Among 13 crystals that contain niobium, which has a formation energy of −2.098 eV/atom? We accept a deviation of 0.100 eV/atom. The formation energy comes from PW91 calculations in SIESTA, one candidate at a time.

We already have the mean atomic mass for all candidates. The table lists it.

| candidate | mean atomic mass (u) |
|---|---|
| NbNi3 (Pmmn) | 67.25 |
| Na2TaNbO6 (R3) | 41.58 |
| HfNbV4 (R-3m) | 79.19 |
| NbRu6Mo (P4/mmm) | 99.41 |
| HfNbO4 (Pmmn) | 55.90 |
| HfTa2NbN4 (P2/m) | 86.17 |
| NbPF (Cmmm) | 47.63 |
| LiNbO3 (R-3c) | 29.57 |
| NaScNb2O6 (P4/mmm) | 34.98 |
| NbN (P-62m) | 53.46 |
| Nb3AlPtMo3 (R3) | 98.58 |
| NaNbO2 (R-3m) | 36.97 |
| Hf2TiNbO8 (Cm) | 52.15 |

Earlier results for crystals that contain niobium link the two properties: a higher mean atomic mass usually means a higher formation energy. We use this to choose.

1. The first candidate is NbPF. Its formation energy comes out as −1.224 eV/atom.
2. The value is too high. Next comes LiNbO3, whose mean atomic mass is lower, at 29.57 u. It gives −2.654 eV/atom.
3. The last two results, joined by a straight line, point to a mean atomic mass of about 36.59 u. Nearest among the remaining crystals is NaNbO2, with 36.97 u. Its result is −2.160 eV/atom.

So this crystal is the one. The search took three runs.